Tuning the density of Ca3Cu2Cl2O4 (I4/mmm) by strain along [001] under uniaxial stress

Runs with PBE in VASP are used to find the strain along [001] under uniaxial stress at which Ca3Cu2Cl2O4 (I4/mmm) reaches a density of 3.80 g/cm³. A deviation of up to 0.01 g/cm³ is accepted. Runs are possible only at -2.4, -1.2, 0, +1.2 and +2.4 %.

We start at 0 %. The result is 3.84 g/cm³. The current value is too high. The next setting follows from physics, because stretching a crystal usually lowers its density. We choose +2.4 %. It yields 3.77 g/cm³. By a linear estimate, the target lies at about +1.4 %. The next run is at +1.2 %, the nearest available setting. It yields 3.81 g/cm³. This falls within the tolerance of the target value, 3.80 g/cm³. The search ends after three runs.